### Going through crystals that contain scandium for one with the wanted band gap

Which of these 11 crystals that contain scandium has a band gap of 1.03 eV, give or take 0.20 eV? We work through them one by one with optB88-vdW runs in VASP. The crystal structures were relaxed beforehand with PBE.

Here is the mean atomic mass for every candidate, known before the search:

```
candidate	mean atomic mass (u)
ScInN2 (R-3m)	46.9
KMg2ScF8 (Cm)	23.7
KScTi2O6 (P4/mmm)	27.6
Sc3InN (Pm-3m)	52.7
Mg3ScAg4 (Im-3m)	68.7
Sc5Ge3 (P6_3/mcm)	55.3
Sc2AsPO8 (I-4m2)	27.0
Sc6In2CN (Fm-3m)	52.5
Sc4ZrTi2O12 (R-3)	29.4
Y2Sc2AlIn3N8 (P2)	47.0
Sc4Zr2TiO12 (R-3)	31.7
```

Among crystals that contain scandium, a higher mean atomic mass mostly goes with a smaller band gap in earlier results. We use that to guide the choice.

Sc2AsPO8 goes first and gives 3.80 eV. Too high, so we chose Sc6In2CN, with a higher mean atomic mass of 52.5 u. It gives 0.00 eV. A straight line through the last two results puts the target at a mean atomic mass of about 45.6 u. Of those left, ScInN2 (46.9 u) is closest, and it gives 1.88 eV. Drawing a straight line through the two latest points suggests a mean atomic mass near 49.4 u. So next is Y2Sc2AlIn3N8 (47.0 u): 1.11 eV. This one fits 1.03 eV within the tolerance, so the search ends here after four runs.